**Matching a required ionisation energy among films that contain silicon**

Which of 10 films that contain silicon has an ionisation energy of 5.141 eV, within 0.100 eV? The ionisation energy is calculated with revTPSS in VASP 6.6.1, one candidate at a time. Before these calculations, the structures had been relaxed with r2SCAN. The band gap of each candidate is known from earlier calculations and is listed below.

<table>
<tr><th>candidate</th><th>crystal structure</th><th>film</th><th>band gap (eV)</th></tr>
<tr><td>Y2Si2O7(010)</td><td>P2_1/c</td><td>16.2 Å</td><td>4.46</td></tr>
<tr><td>MgSiO3(0001)</td><td>R-3</td><td>9.1 Å</td><td>4.08</td></tr>
<tr><td>Si3Ge2Sn(11-20)</td><td>P3m1</td><td>8.1 Å, H-capped</td><td>1.19</td></tr>
<tr><td>SiO2(100)</td><td>rutile</td><td>10.5 Å</td><td>4.99</td></tr>
<tr><td>AlSiP3(001)</td><td>Pnma</td><td>6.1 Å</td><td>1.29</td></tr>
<tr><td>HfSiO4(100)</td><td>P-42_1m</td><td>6.7 Å</td><td>3.73</td></tr>
<tr><td>LiSi2N3(110)</td><td>Cmc2_1</td><td>4.6 Å</td><td>3.41</td></tr>
<tr><td>SiGeO4(001)</td><td>P-42_1m</td><td>16.8 Å</td><td>1.27</td></tr>
<tr><td>Si3As3N(0001)</td><td>P6_3/m</td><td>9.6 Å</td><td>1.23</td></tr>
<tr><td>Li2SiO3(110)</td><td>Cmc2_1</td><td>4.7 Å</td><td>4.15</td></tr>
</table>

For films that contain silicon, earlier results link a larger band gap to a higher ionisation energy in most cases. The choice of the next candidate follows this trend. The first candidate is HfSiO4(100), with an ionisation energy of 7.789 eV. The result is too high. A crystal with a smaller band gap follows, Si3Ge2Sn(11-20) at 1.19 eV, and gives 4.649 eV. Drawing a straight line through the last two results gives a band gap of about 1.59 eV. AlSiP3(001), with 1.29 eV, lies nearest and yields 5.204 eV. This crystal meets the target of 5.141 eV within the tolerance and is the one that was looked for.